Among 8 crystals of space group P-6, the aim was to find one with a band gap of 2.29 eV, within 0.10 eV. Each candidate was calculated separately with PBEsol in ABINIT 10.8.3.

Earlier calculations had given the volume per atom for each candidate, as shown in the following table.

```
candidate,volume per atom (Å³)
TaWMoP3,14.649
Na3Sc3Ga2N6,13.136
Si3Sn3N8,13.063
TaVMoP3,14.221
TaNbMoP3,15.071
LaYH6O6,9.114
YInH6O6,8.403
Zr3Si3N8,13.481
```

Since earlier results for crystals of space group P-6 mostly paired a larger volume per atom with a smaller band gap, this was used to decide which candidate to try.

The first candidate was TaNbMoP3, with a calculated band gap of 0.00 eV. Since the result was below the target, I moved to a smaller volume per atom and took Si3Sn3N8 (13.063 Å³). This gave 1.41 eV. The value was too low. The next candidate therefore had a smaller volume per atom: LaYH6O6, with 9.114 Å³, which gave 3.75 eV. After three runs, the search ended without a match. Based on the results so far and the rule that guided the search, the wanted crystal should have had a volume per atom between 9.114 Å³ and 13.063 Å³, but none of the untried candidates fell in that range. The closest result was that of Si3Sn3N8, at 1.41 eV.